The question is at which share of Ga replaced by B the longitudinal speed of sound of GaAs (zinc blende) reaches 4.70 km/s, within 0.10 km/s. Calculations with PET-OMAD-S in UPET are used to answer it. The accessible settings are limited to 0, 25, 50, 75 and 100 %.

A first run at 50 % gives 5.61 km/s.

The target lies below this value. A second run at 75 % is needed to see which way the value moves. It returns 6.33 km/s.

Fitting a straight line through the last two runs suggests about 18 %. At 25 %, the nearest available setting, the value is 4.95 km/s.

Since the last step fell short, the setting is pushed further to 0 %. The result is 4.64 km/s.

This result is within the tolerance. No further run is needed.

Between the runs, the value would equal 4.70 km/s at roughly 4.8 %.

All runs discussed so far are collected in the following table, in the order of their execution.

```
share replaced (%)  longitudinal speed of sound (km/s)
50                                                5.61
75                                                6.33
25                                                4.95
0                                                 4.64
```